For LaSe (rock salt), I searched for the biaxial strain in the (001) plane that gives a mean nearest-neighbour distance of 3.048 Å, within 0.001 Å. The runs used PET-OMat-S in UPET. The runs are limited to 0, +0.5, +1 and +1.5 %.

The first run, at 0 %, gives 3.052 Å. Since the first run already used a setting at the end of the range, there was nowhere to go but back. Its value had been too high. I moved to +1 %. That run gives 3.043 Å. From the last two runs, a linear estimate gives about +0.44 %. The closest available choice is +0.5 %. The result there is 3.048 Å. That result meets the target within the tolerance. No further runs are needed.